# Which strain along [100] under uniaxial stress brings the volume per atom of MgSiN2 (Pna2_1) to its target value

At what strain along [100] under uniaxial stress does the volume per atom of MgSiN2 (Pna2_1) come to 10.95 Å³, within 0.01 Å³? To answer this, we ran calculations with SevenNet-0 in SevenNet 0.13.0 at a sequence of settings. The calculations could only be carried out at -2, -1, 0, +1 and +2 %, so the answer has to be read from these settings.

Our starting point was 0 %, where the calculation gave 10.85 Å³. Since stretching a crystal usually gives it more volume, and the value found so far was too low, the search shifted to +2 %, where the result was 10.95 Å³. That is close enough to the target of 10.95 Å³, and no further runs were needed.